Solution: choosing the strain along [100] under uniaxial stress that gives Si2N2O (Cmc2_1) its wanted minimum direct gap

Sought is the strain along [100] under uniaxial stress that brings the minimum direct gap of Si2N2O (Cmc2_1) to 6.364 eV, to within 0.020 eV, as calculated with HSE06@PBE in GPAW. The crystal structures were relaxed beforehand with another method, LDA. Runs can be done only at -2.4, -1.2, 0, +1.2 and +2.4 %.

Starting at 0 %, the result is 6.604 eV. Too high so far. A second run at -1.2 %, needed to see the direction, gives 6.702 eV. Drawing a straight line through the last two results puts the target at about +2.9 %, so +2.4 % is run next and gives 6.363 eV. The search therefore ends here, after three runs, with a result close enough to 6.364 eV.